It is to be determined at which biaxial strain in the (100) plane the in-plane stress of GaInSb2 (Cm) is 1.97 GPa, with a tolerance of 0.20 GPa. PET-OMAD-S calculations in UPET are used for this. The choice of setting is confined to -2.4, -1.2, +1.2 and +2.4 %, as runs cannot be performed anywhere else.

A first run was made at +1.2 %, giving 1.09 GPa. With the value so far being too low, the search is moved towards +2.4 %, because more stretching needs more tensile stress. This run gives 2.07 GPa.

The result lies within the tolerance of the target, and no further runs are made. In total, two runs were required. Interpolation between the runs places the exact value of 1.97 GPa at about +2.28 %.